**Search among crystals of space group R3m for a given effective hole mass**

For 12 crystals of space group R3m, the aim is to find one with an effective hole mass of 0.15 mₑ (tolerance 0.03 mₑ). The effective hole mass was obtained one candidate at a time, using r2SCAN in VASP. From earlier calculations, minimum direct gap is available for every candidate and is given in the table below.

| candidate | minimum direct gap (eV) |
|---|---|
| MgZnSe2 | 2.236 |
| Ga5As4P | 1.132 |
| ZnAl4As4S | 1.910 |
| Cs2HfI3Br3 | 2.814 |
| Zn2Hg2SeS3 | 0.567 |
| Zn3BeTe4 | 2.141 |
| AlB4N5 | 4.671 |
| ZrSnPb2O6 | 3.482 |
| Al3B2As3P2 | 0.787 |
| Sn2AsP | 1.432 |
| MgZnCd2Se4 | 1.468 |
| CaZnO2 | 2.046 |

Earlier results for crystals of space group R3m indicate that those with a larger minimum direct gap mostly have a larger effective hole mass, and the choice was guided by this.

The search begins with ZrSnPb2O6. Its effective hole mass comes out as 0.90 mₑ.

To bring the result down, Ga5As4P was tried, having a smaller minimum direct gap of 1.132 eV. It gives 0.15 mₑ.

This is therefore the crystal that was being looked for, with the target of 0.15 mₑ met within tolerance.